We want to find the biaxial strain in the (10-10) plane at which the strain normal to the plane of MgZnSeS (R3m) reaches 0.86 %, within 0.20 %. To answer this, we run AM05 calculations in SIESTA. For this question, results are available only for -2, -1, +1 and +2 %.

The first run, at +2 %, gives −1.92 %. We know that a crystal that is stretched in a plane usually gets thinner across it. With the current value too low, this points to +1 % as the next setting, and the run there gives −0.97 %. Fitting a straight line to the last two points, we expect the target at roughly −0.9 %. The closest available choice, −1 %, yields 0.99 %. The result is within the tolerance of the target value, so no further runs are needed. In total the search took three runs.